### The electron affinity of Ge (P6_3/mmc) as a function of the thickness of a hydrogen-capped film with (10-11) faces

We seek the thickness of a hydrogen-capped film with (10-11) faces at which Ge (P6_3/mmc) attains an electron affinity of 3.582 eV, within 0.010 eV, using LDA calculations in CP2K. Before these calculations, the structures were relaxed using PBE. Calculations are, however, available only at 7.8, 10.9, 14 and 17.1 Å, so the answer must be drawn from these settings alone.

A first calculation at 14 Å produces 3.485 eV. To learn how the value responds, a second calculation is carried out at 17.1 Å, the first having come out too low. It yields 3.581 eV. The target of 3.582 eV is thereby met to within the tolerance, and the search stops here.